The aim was to find the biaxial strain in the (100) plane at which HfSnPb2O6 (I4/m) has a strain normal to the plane of −1.43 %, to within 0.10 %, using PBEsol calculations in VASP. The available runs are restricted to -1.6, -0.8, +0.8 and +1.6 %, and intermediate settings were not computed.

A first calculation at +0.8 % yields −0.71 %.

The value so far is too high, and since a crystal that is stretched in a plane usually gets thinner across it, the next run moved to +1.6 %, which gave −1.41 %.

That is close enough to the target, −1.43 %, and the search stops here after two runs.